Finding the thickness of a film with (110) faces that gives HgSe (zinc blende) a target ionisation energy

For HgSe (zinc blende), the ionisation energy should come to 5.51 eV, within 0.01 eV. Calculations with r2SCAN in VASP determine the thickness of a film with (110) faces needed. Calculations are available only at the following settings: 4.3, 8.7, 13 and 17.4 Å.

At 4.3 Å, the result is 5.55 eV.

Starting at an extreme setting gave a value above the target. The remaining candidates therefore all lie on one side, and 13 Å is tried next. The result is 5.50 eV.

That falls within the tolerance, which ends the search. It took two runs in total.